Using PBEsol in VASP, we determine at which biaxial strain in the (100) plane the minimum optical phonon frequency of TaCo2Rh (P4/mmm) comes to 129 cm⁻¹, within 1 cm⁻¹. Calculations are available only at the following settings: -0.75, 0, +0.75 and +1.5 %.

The first run, at 0 %, gives 138 cm⁻¹. That lies too high. To learn which way the value moves, a second run is made at +0.75 %. It gives 134 cm⁻¹. The last two results, joined by a straight line, reach the target at about +1.69 %. Taking the nearest available setting, +1.5 %, gives 129 cm⁻¹. The value is within the tolerance, which completes the search after three runs.

All runs discussed so far are collected in the following table, in the order they were made.

\begin{tabular}{lr}
\hline
strain (\%) & min. optical phonon at Γ (cm⁻¹) \\
\hline
0 & 138 \\
0.75 & 134 \\
1.5 & 129 \\
\hline
\end{tabular}